Target: a mean nearest-neighbour distance of 2.454 Å within 0.002 Å for Si4Ge3Sn (Pmm2). Variable: biaxial strain in the (010) plane. Calculations: r2SCAN, GPAW. Given: calculations can be carried out at 0, +1.5, +3 and +4.5 % and at no intermediate or further setting.

At 0 %, the first run gives 2.430 Å.

The value is too low. Given that stretching a crystal usually moves its atoms apart, the appropriate next setting is +1.5 %. The run with +1.5 % gives 2.442 Å.

The linear estimate is about +3.0 %, and the nearest setting available is +3 %. It gives 2.454 Å.

That meets the target of 2.454 Å within the tolerance, so no further run is needed.

All runs described above are listed below in the order in which they were made.

```
strain (%)  mean nearest-neighbour distance (Å)
0                                         2.430
1.5                                       2.442
3                                         2.454
```